# Tuning the mean nearest-neighbour distance of MnHO2 (P2_1/c) through the pressure

To find the pressure at which MnHO2 (P2_1/c) attains a mean nearest-neighbour distance of 1.350 Å, within 0.001 Å, we performed a series of PBEsol calculations with VASP. Since runs are possible only at 0, 4, 8 and 16 GPa, the answer is restricted to these values.

An initial calculation at 0 GPa yields 1.364 Å. It is known that pressure usually brings the atoms closer together. As the current result was too high, this pointed to 4 GPa as the next setting, and the run there gave 1.357 Å.

Drawing a straight line through the last two points suggests that the target is reached at roughly 8.0 GPa. At the nearest available setting, 8 GPa, the calculation yields 1.352 Å. The direction of the last step was correct, but its size was insufficient. A run further along, at 16 GPa, gives 1.347 Å. No available setting reached the target of 1.350 Å within the tolerance. Although it lies between the results for the adjacent settings 8 GPa and 16 GPa, both miss it, with 8 GPa coming closest at 1.352 Å. A straight line between the two results would reach the target at about 11.2 GPa.

For completeness, every run discussed in this section is collected in the following table, arranged in the order in which it was carried out.

```json
[
  {"pressure (GPa)": 0, "mean nearest-neighbour distance (Å)": 1.364},
  {"pressure (GPa)": 4, "mean nearest-neighbour distance (Å)": 1.357},
  {"pressure (GPa)": 8, "mean nearest-neighbour distance (Å)": 1.352},
  {"pressure (GPa)": 16, "mean nearest-neighbour distance (Å)": 1.347}
]
```